Target: a volume per atom of 15.1 Å³, within 0.3 Å³, among 10 crystals of space group I4/mmm that contain platinum. Each candidate is calculated with r2SCAN+rVV10 in VASP, one after the other.

Each candidate's mean atomic mass is available in advance and appears in the table below.

```
candidate  mean atomic mass (u)
AgPt2                    166.01
Cu2Pt                    107.39
PtBi2                    204.35
K2PtH4                    39.62
Rb2PtH4                   52.86
AuPt2                    195.71
PdPt2                    165.53
Na2PtH4                   35.01
Pt2Rh                    164.36
Li2PtH4                   30.43
```

The choice of candidate follows a trend from earlier results for crystals of space group I4/mmm that contain platinum: where the mean atomic mass is higher, the volume per atom is mostly larger as well.

The first run, for AuPt2, yields a volume per atom of 15.9 Å³.

To lower the result, the search moves to a lower mean atomic mass, choosing AgPt2 (166.01 u). Its result is 15.8 Å³.

Too high. The next candidate, Pt2Rh, has a lower mean atomic mass of 164.36 u and gives 14.7 Å³.

The result lies below the target. Next is PdPt2, whose mean atomic mass of 165.53 u is higher, and the calculation gives 15.1 Å³.

This crystal meets the target of 15.1 Å³, found after four runs.